### Finding the right biaxial strain in the (001) plane for a chosen volume per atom in TaNb2WC4 (Pmm2)

The task is to find the biaxial strain in the (001) plane at which TaNb2WC4 (Pmm2) has a volume per atom of 11.473 Å³, within 0.030 Å³, using PBEsol calculations in GPAW. The search is confined to 0, +1.5, +3 and +4.5 %, as these are the only settings at which runs can be made.

The search opens at 0 %, with a result of 11.031 Å³. The result so far is too low, and physics points the way: stretching a crystal usually gives it more volume. Moving accordingly to +1.5 % gives 11.264 Å³. Going by a straight line through the last two runs, the target should be near +2.8 %. The nearest setting, +3 %, produces 11.486 Å³. That is within the tolerance, so the search ends after three runs.